# Setting the volume per atom of Y3AlIn4N8 (C222) through the choice of strain along [100] under uniaxial stress

Task: find the strain along [100] under uniaxial stress at which Y3AlIn4N8 (C222) has a volume per atom of 13.17 Å³ ± 0.02 Å³, using MACE-MPA-0+D3(BJ) in MACE 0.3.16. Calculations are limited to the settings 0, +1.5, +3 and +4.5 %.

A first calculation at +3 % yields 13.06 Å³. The value so far is too low. Since stretching a crystal usually gives it more volume, the next setting is +4.5 %, which gives 13.17 Å³. That meets the target 13.17 Å³ within the tolerance. Search complete after two runs.